Target for Y2GaInO6 (P-6m2): a volume per atom of 13.020 Å³, within 0.030 Å³. I change the pressure and calculate each setting with PBEsol in the unnamed plane-wave code. Runs are possible at 0, 2, 4 and 8 GPa and at no other setting.

Starting at 0 GPa, I get 13.162 Å³. The current value is too high, and pressure lowers the volume per atom. That points me to 2 GPa, which came out at 13.006 Å³. That matches 13.020 Å³ within tolerance. Done.